Question: at which biaxial strain in the (100) plane does the band gap of SnO2 (rutile) reach 1.80 eV, within 0.04 eV? Answered with r2SCAN calculations in the unnamed code. Runs are limited to -3, -1.5, 0, +1.5 and +3 %.

Starting at +1.5 %, the result is 1.60 eV. Below target. To find the direction, a second run at +3 %: 1.43 eV. A straight line through the last two runs reaches the target at about -0.3 %. Nearest available setting: 0 %, giving 1.77 eV. That lies close enough to the target of 1.80 eV, and the search stops here after three runs.